### Searching crystals of space group P4mm for a chosen volume per atom

Candidates are calculated one after another until one has a volume per atom of 12.1 Å³, within 0.9 Å³. The pool holds 13 crystals of space group P4mm. The method is PET-OMat-S+D3(BJ) in UPET 0.3.1.

The candidates and their known mean atomic masses are listed below.

| candidate | mean atomic mass (u) |
|---|---|
| BaCd2AsP | 93.61 |
| MgSnO2 | 43.75 |
| BaCa2AsP | 64.68 |
| BaMg2AsP | 58.37 |
| BaSr2AsP | 83.69 |
| MgSn5O6 | 59.49 |
| Ba2SrTi3O9 | 43.32 |
| CaTiO3 | 27.19 |
| CdSnO2 | 65.78 |
| YScAl2N4 | 30.48 |
| BaTiO3 | 46.64 |
| ZnSnO2 | 54.02 |
| SnPbO2 | 89.48 |

Among crystals of space group P4mm, a higher mean atomic mass mostly goes with a larger volume per atom. This rule comes from earlier results. It is used to pick the next candidate.

1. The search starts with BaCd2AsP. The result is 29.5 Å³.
2. This is above the target. The next candidate should have a lower mean atomic mass. The choice is ZnSnO2 (54.02 u), which gives 16.6 Å³.
3. The last two results, joined by a straight line, suggest a mean atomic mass of about 40.21 u. Among those left, Ba2SrTi3O9 (43.32 u) is closest, and it gives 12.7 Å³.

This crystal meets the target of 12.1 Å³. The search ends here.